**Search over strain along [110] under uniaxial stress for a target transverse strain of AgCl (rock salt)**

At which strain along [110] under uniaxial stress does the transverse strain of AgCl (rock salt) come to -0.328 %, to within 0.070 %? Calculations with PBEsol in VASP are used to find out. Permitted settings for the runs: -1.5, -0.75, +0.75 and +1.5 %.

A first calculation at -0.75 % yields 0.336 %. Given that the present value is too high and that a crystal that is stretched in one direction usually shrinks across it, the appropriate next setting is +0.75 %. It gives -0.344 %. The result is within the tolerance, so no further runs are needed. Total: two runs.